Using GFN1-xTB in tblite 0.8.0, I search for the biaxial strain in the (001) plane at which the density of Ga4SbAs2P (P-42m) equals 4.821 g/cm³, within 0.006 g/cm³. I can only run the calculation at the following settings: 0, +1, +2 and +3 %.

The first run, at 0 %, gives 4.862 g/cm³.

My result is too high at this point. Since stretching a crystal usually lowers its density, the next setting should be +2 %. It gives 4.779 g/cm³.

If I draw a straight line through the last two results, it meets the target near +1.0 %. I run the closest available setting, +1 %, and obtain 4.818 g/cm³.

This result lies within the tolerance of the target value, so no further run is needed.